Biaxial strain in the (0001) plane needed for the target band gap of La2O3 (P-3m1)

Using LDA in FLEUR, we search for the biaxial strain in the (0001) plane at which the band gap of La2O3 (P-3m1) equals 3.654 eV within 0.010 eV. Before these calculations, all structures had been relaxed with PBEsol. The available settings are limited to 0, +0.75, +1.5 and +2.25 %.

Starting at 0 % gives 3.729 eV. Since the first run, at an extreme setting, came out too high, settings on only one side are left. Next: +0.75 %, giving 3.658 eV. The result meets the target of 3.654 eV within tolerance, and the search is complete.